At which biaxial strain in the (001) plane does the density of HgCdSe2 (Cm) reach 6.82 g/cm³, within 0.01 g/cm³? PBEsol calculations in the unnamed plane-wave code answer this. Calculations are available only at the following settings: -1.5, -0.75, 0, +0.75 and +1.5 %.

A first run is made at 0 %. It gives 6.86 g/cm³. The value so far is too high. Since stretching a crystal usually lowers its density, the next run uses +1.5 %, which gives 6.79 g/cm³. A straight line through the last two runs reaches the target at about +0.86 %. The nearest available setting, +0.75 %, gives 6.82 g/cm³. The result meets the target of 6.82 g/cm³ within the tolerance, so no further run is needed. The search took three runs.